Finding the biaxial strain in the (001) plane that gives Ba2SrTi3O9 (P4mm) the wanted minimum direct gap

The question is at which biaxial strain in the (001) plane the minimum direct gap of Ba2SrTi3O9 (P4mm) reaches 2.529 eV, within 0.010 eV. I answer it with PBE calculations in VASP 6.6.1. I can run the calculation at -2.4, -1.6, -0.8 and 0 % and at no other setting.

The first run, at 0 %, gives 2.359 eV.

I began at one end of the available settings. The value was too low, so the only settings left to try were on one side, and I continued with −0.8 %. It gave 2.447 eV.

A straight line through the last two runs reaches the target at about −1.55 %. The nearest available setting is −1.6 %, which gives 2.532 eV.

The result is within tolerance of the target, so no further runs are needed. Total: three runs.